This search uses r2SCAN in the unnamed plane-wave code to find the biaxial strain in the (010) plane at which ZrTi3O8 (P2/m) reaches a maximum zone-centre phonon frequency without LO shift of 842.9 cm⁻¹ within 3.0 cm⁻¹. Only a fixed set of settings is available for the runs, namely -3, -2, -1 and 0 %.

A first run at 0 % returns 804.9 cm⁻¹. We started at the edge of the range of settings. That result was too low, which left only the settings on one side as candidates. Of these, -1 % came next, with a result of 822.6 cm⁻¹. A straight line through the last two runs reaches the target at about -2.1 %. The nearest available setting is -2 %, which gives 841.5 cm⁻¹. This result meets the target within the tolerance, so we stopped the search at this point.